Worked example: searching films that contain nitrogen for a given ionisation energy

Using VASP and PBE, the ionisation energy of 9 films that contain nitrogen is calculated candidate by candidate until one reaches 5.49 eV within 0.03 eV. Earlier calculations give the following values of mean nearest-neighbour distance for the candidates.

```
candidate         crystal structure                    film  mean nearest-neighbour distance (Å)
AlBN2(11-20)                      –   7 Å, N at the surface                               1.5971
HgSnPN(11-20)                  P3m1                   7.9 Å                               2.1854
AlGaPN(11-20)                  P3m1                   7.0 Å                               1.9949
YSc2Al2InN6(010)                  –  7 Å, Al at the surface                               2.1839
LiSi2N3(110)                 Cmc2_1                   9.2 Å                               1.7480
GaInN2(010)                      Cm                   6.8 Å                               1.9656
Sc3AlIn2N6(100)                C2/m                  13.5 Å                               2.1720
Ta3N5(001)                     Cmcm                  20.7 Å                               1.9849
ZrSiN2O(010)                     Cc                   8.6 Å                               1.7230
```

For films that contain nitrogen, a larger mean nearest-neighbour distance mostly goes with a lower ionisation energy, as earlier results show. We use this to choose.

To start, we take AlGaPN(11-20), which gives 5.25 eV.

As the value falls short of the target, the next candidate should have a smaller mean nearest-neighbour distance. This is GaInN2(010), at 1.9656 Å, which gives 5.49 eV.

With this crystal the search ends after two runs.